**Crystals of four elements screened for bulk modulus**

We look for a bulk modulus of 142 GPa, within 3 GPa, among 8 crystals of four elements. Each candidate gets its own MACE-MPA-0 calculation in MACE 0.3.16.

Earlier calculations give the volume per atom for each candidate. The values are listed below.

| candidate | structure | volume per atom (Å³) |
|---|---|---|
| NaLiFe2Sb2 | P4mm | 20.490 |
| LiAgBi2O6 | R3 | 13.566 |
| CdCuSeS | Pmm2 | 23.376 |
| InCuGe2O6 | R3 | 11.218 |
| AlGa2SbAs2 | Pm | 25.486 |
| NbWMoSi6 | Fmm2 | 13.770 |
| Al5Sb2AsP2 | P1 | 24.354 |
| Si4GePbN8 | Pm | 12.005 |

Among crystals of four elements, those with a larger volume per atom mostly have a lower bulk modulus. We use this trend to choose the next candidate.

Al5Sb2AsP2 is calculated first and gives 73 GPa. Too low. Next comes NaLiFe2Sb2, whose volume per atom is smaller at 20.490 Å³. Its result is 38 GPa. With NaLiFe2Sb2, the value went the wrong way. The volume per atom alone does not decide the outcome. We go on. Since the result is too low, the next choice is Si4GePbN8, with a smaller volume per atom of 12.005 Å³. The calculation gives 141 GPa. Its result lies within the tolerance of the target value, 142 GPa. This crystal is the one sought.